The static permittivity should be 6, within 1. Candidates: 10 crystals of space group P-3m1, calculated in turn with PBEsol in Quantum ESPRESSO 7.5.

Known minimum direct gaps of the candidates, from earlier calculations:

| candidate | minimum direct gap (eV) |
|---|---|
| Ca3P2 | 1.647 |
| K2BaS2 | 2.814 |
| Hf2CN4 | 2.699 |
| BaSr2S3 | 2.443 |
| Cs3BrCl2 | 4.560 |
| Zr2CN4 | 2.234 |
| Ti2CN4 | 1.388 |
| SrCa2As2 | 1.735 |
| MgZn2O3 | 1.896 |
| BaMg2P2 | 1.699 |

For crystals of space group P-3m1, earlier results link minimum direct gap and static permittivity: where the minimum direct gap is larger, the static permittivity is mostly lower. This sets the order of the search.

First candidate: Hf2CN4, static permittivity 17. To bring the value down, Cs3BrCl2 is chosen for its larger minimum direct gap (4.560 eV). Result: 6. The result is close enough to 6, and the search ends with this crystal.